The task is to find, among 11 crystals that contain indium, a crystal whose mean nearest-neighbour distance is 2.483 Å within 0.020 Å. I run r2SCAN+D3(BJ) in VASP 6.6.1 for one candidate after another. The following table gives the known mean atomic mass of every candidate.

```json
[
  {"candidate": "InB3PN3 (P3m1)", "mean atomic mass (u)": 27.53},
  {"candidate": "GaInSb2 (P3m1)", "mean atomic mass (u)": 107.02},
  {"candidate": "In2SeS (R3m)", "mean atomic mass (u)": 85.17},
  {"candidate": "In4Sb4Se3S (Cm)", "mean atomic mass (u)": 101.27},
  {"candidate": "GaInSeS (P-6m2)", "mean atomic mass (u)": 73.89},
  {"candidate": "AlIn7Se8 (Cm)", "mean atomic mass (u)": 91.41},
  {"candidate": "Ga7InSe8 (P3m1)", "mean atomic mass (u)": 77.17},
  {"candidate": "In4As3P (P-43m)", "mean atomic mass (u)": 89.38},
  {"candidate": "InCuCl4 (C2/m)", "mean atomic mass (u)": 53.36},
  {"candidate": "In4Sb4SeS3 (Cm)", "mean atomic mass (u)": 93.46},
  {"candidate": "InAgO2 (P4/mmm)", "mean atomic mass (u)": 63.67}
]
```

Earlier results for crystals that contain indium show that those with a higher mean atomic mass mostly have a larger mean nearest-neighbour distance. I use this to choose the next candidate. Starting with In4Sb4Se3S, I find 2.664 Å. This is too high, so I take a crystal with a lower mean atomic mass next: In4As3P, whose mean atomic mass is 89.38 u. It gives 2.589 Å. I draw a straight line through the last two points and read off a mean atomic mass of about 72.58 u. Among those left, GaInSeS (73.89 u) is nearest, and I get 2.479 Å. This is the crystal I was looking for, so the search ends after three runs.